The question addressed here is at which biaxial strain in the (001) plane the band gap of CaSO4 (Cmcm) comes to 6.02 eV, allowing a deviation of 0.01 eV. Calculations with PBEsol, run in SIESTA 5.4.2, are used to answer it. Runs can be carried out at -2.4, -1.6, -0.8 and 0 % and at no other settings.

Starting at 0 %, the value obtained is 5.92 eV. The search began at one end of the settings, where the result turned out too low. Only one direction was left open after that, and the following run, at -1.6 %, gave 6.02 eV. As this lies within the tolerance of the target, the search ended at this point.